# Selecting a crystal with a target volume per atom from crystals that contain indium

Among 8 crystals that contain indium, the search is for a crystal with a volume per atom of 14.37 Å³, within 0.60 Å³, and the candidates are taken one by one and calculated with PBEsol using Quantum ESPRESSO. Already known for each candidate is the mean atomic mass, which the following table lists.

| candidate | structure | mean atomic mass (u) |
|---|---|---|
| In3As2P | Imm2 | 88 |
| BaInP | I4_1md | 94 |
| Al3InAg2 | Fmm2 | 69 |
| In8NiCuAg2 | P422 | 105 |
| ScInO3 | R-3 | 42 |
| InPd3 | I4/mmm | 109 |
| ScAl2InN4 | I-4 | 34 |
| TaVIn2O8 | Amm2 | 49 |

Earlier results for crystals that contain indium show that those with a higher mean atomic mass mostly have a larger volume per atom, and this trend guides the choice of candidates.

The search opens with ScInO3, for which the volume per atom comes to 12.08 Å³. Because the value is below the target, TaVIn2O8 is tried next, since its mean atomic mass of 49 u is higher. It returns 14.07 Å³. This crystal thus meets the target of 14.37 Å³, which concludes the search.